# Effect of strain along [010] under uniaxial stress on the density of Zr2ZnNi2Ge (Amm2)

The search determines the strain along [010] under uniaxial stress at which the density of Zr2ZnNi2Ge (Amm2) reaches 7.94 g/cm³ to within 0.01 g/cm³, using MACE-MPA-0 calculations in MACE 0.3.16. Results are available solely for -2, -1, 0, +1 and +2 %.

The search starts at -2 %, with 7.97 g/cm³.
The result is too high, and because stretching a crystal usually lowers its density, the correction points toward 0 %. The run there gives 7.92 g/cm³.
A linear estimate places the target at about -0.8 %. The run at the nearest setting, -1 %, yields 7.94 g/cm³.
This meets the target within the tolerance and concludes the search.